Finding the strain along [0001] under uniaxial stress that gives GaInO3 (P6_3/mmc) a chosen band gap

Which strain along [0001] under uniaxial stress gives GaInO3 (P6_3/mmc) a band gap of 1.132 eV, within 0.005 eV? We find out by calculation with PBE in CP2K 2026.2. Runs are available only at -1.5, 0, +1.5 and +3 %.

The starting point is −1.5 %. There the value is 1.194 eV.

The first run used an extreme setting. Its value is too high. Only settings on one side remain. The next run uses +1.5 %. It gives 1.134 eV.

That result is close enough to the target of 1.132 eV. The search stops here.